# Screening carbon-doped crystals by gap between filled and empty levels

Here the target is a gap between filled and empty levels of 0.208 eV, within 0.040 eV. There are 11 carbon-doped crystals to choose from. We work through them one at a time with r2SCAN in the unnamed code.

Each candidate's change in volume per atom is already known from earlier work. Here they are.

| candidate | crystal structure | defect | change in volume (%) |
|---|---|---|---|
| CdSe | wurtzite | C-doped, cell of 36 atoms | −2.581 |
| YSc2In2N5 | Imm2 | C-doped, cell of 30 atoms | 0.905 |
| Al2Ga2As3P | P-4m2 | C-doped, cell of 32 atoms | −3.412 |
| AlGa4InN6 | Cm | C-doped, cell of 36 atoms | 0.723 |
| SiGe2Sn | P-4m2 | C-doped, cell of 32 atoms | −3.804 |
| GaInN2 | Cm | C-doped, cell of 36 atoms | 0.578 |
| Si | Cmcm | C-doped, cell of 36 atoms | −3.300 |
| SiGe5N8 | Cc | C-doped, cell of 28 atoms | 0.835 |
| Li4HN | I4_1/a | C-doped, cell of 60 atoms | 1.366 |
| Bi2SeO2 | I4/mmm | C-doped, cell of 25 atoms | 4.881 |
| Al4AsP3 | Amm2 | C-doped, cell of 48 atoms | −2.206 |

For carbon-doped crystals, earlier results link change in volume per atom and gap between filled and empty levels. Where the change in volume per atom is larger, the gap between filled and empty levels is mostly larger too. That steers the search.

We begin with C-doped Bi2SeO2. It gives 0.894 eV. A smaller change in volume per atom should bring the value down. So we try C-doped Li4HN, at 1.366 %. The result is 0.998 eV. C-doped Li4HN does not follow the rule of thumb. Its result is further from the target. Other things besides the change in volume per atom matter, so we press on. A smaller change in volume per atom should bring the value down. So we try C-doped CdSe, at −2.581 %. The result is 0.221 eV. That matches 0.208 eV. The search ends after three runs.